Goal: one of 13 crystals that contain tellurium with a minimum direct gap of 0.903 eV, within 0.070 eV. Candidates are calculated singly with PBE in Quantum ESPRESSO.

The table gives the formation energy of each candidate, taken from earlier calculations.

| candidate | formation energy (eV/atom) |
|---|---|
| AlAgTeSe (Cc) | −0.47 |
| Sc2PbTe4 (Pnma) | −0.97 |
| Mg4CdTe5 (R3m) | −0.79 |
| Sb4Te3S3 (C2/m) | −0.15 |
| SrMgTeSe (R3m) | −1.41 |
| ZnHgSnTe3 (P3m1) | −0.19 |
| Pb5Te4S (R3m) | −0.28 |
| Ga2TeS2 (I4_1md) | −0.57 |
| MgTe (zinc blende) | −0.88 |
| Cd3Te2Se (P3m1) | −0.49 |
| CsNaTe (P4/nmm) | −1.03 |
| Zn3Cd3TeSe3S2 (P31m) | −0.63 |
| InSbTeS2 (Imm2) | −0.15 |

Earlier results for crystals that contain tellurium show that those with a higher formation energy mostly have a smaller value of minimum direct gap. I use this to choose the next candidate.

1. The first candidate is Ga2TeS2, with a minimum direct gap of 2.038 eV.
2. The result is above the target. Next is Sb4Te3S3, with a higher formation energy of −0.15 eV/atom, which gives 0.329 eV.
3. The straight line through the last two results crosses the target at a formation energy near −0.29 eV/atom. The nearest candidate still open is Pb5Te4S, with −0.28 eV/atom, and its result is 0.945 eV.

The result lies within the tolerance, so this crystal is the one sought.